At which biaxial strain in the plane normal to [111] does the energy above the undeformed crystal of KTaO3 (cubic perovskite) reach 3.1 meV/atom, within 0.5 meV/atom? I answer this with LDA calculations in the unnamed code. Calculations can be run at +0.5, +1, +1.5 and +2 %, but not at values in between or beyond these.

Starting at +1.5 %, I get 6.4 meV/atom.

At this point the result was too high. It is known that the energy rises as the crystal is deformed further, so the next run used +0.5 % and gave 0.8 meV/atom.

I choose +1 %, between +0.5 % and +1.5 %, because the target lies between their results. This gives 2.9 meV/atom.

This result is close enough to the target of 3.1 meV/atom, and I end the search after three runs.